## Crystals of three elements screened for minimum direct gap

The task is to find which of 9 crystals of three elements has a minimum direct gap of 3.2 eV, within 0.1 eV. The minimum direct gap is calculated for one candidate at a time with PBE+U in SIESTA. The input structures were relaxed with PBE prior to this work.

For all candidates the mean atomic mass is available in advance:

| candidate | structure | mean atomic mass (u) |
|---|---|---|
| ZrGeO4 | Pmn2_1 | 37.98 |
| MnGeO3 | R-3 | 35.11 |
| TiMnO3 | R-3 | 30.16 |
| Mg2Ti3O8 | C2/m | 24.63 |
| ZrSiO4 | Fmmm | 30.55 |
| NaCu7O4 | C2/m | 44.32 |
| Si2SnO6 | C2 | 30.10 |
| Hf2TiO6 | Immm | 55.65 |
| Si2CO6 | C222 | 18.24 |

Earlier results show that minimum direct gaps of crystals of three elements mostly fall as their mean atomic masses rise. The choice of candidates follows this. First run: Si2CO6, with a minimum direct gap of 6.2 eV. The result exceeds the target. The next candidate has a higher mean atomic mass: ZrGeO4 (37.98 u), which gives 1.6 eV. Fitting a straight line to the last two points, the target corresponds to a mean atomic mass near 31.11 u. ZrSiO4, at 30.55 u, is the nearest candidate left and yields 4.3 eV. The linear estimate is a mean atomic mass of about 33.58 u. Among the candidates not yet calculated, MnGeO3 is closest with 35.11 u. It gives 2.0 eV. The search ends without a match. Based on the results so far and the selection rule, the wanted crystal should have a mean atomic mass between 30.55 u and 35.11 u, but none of the remaining candidates falls in that range. The closest result was that of ZrSiO4, at 4.3 eV.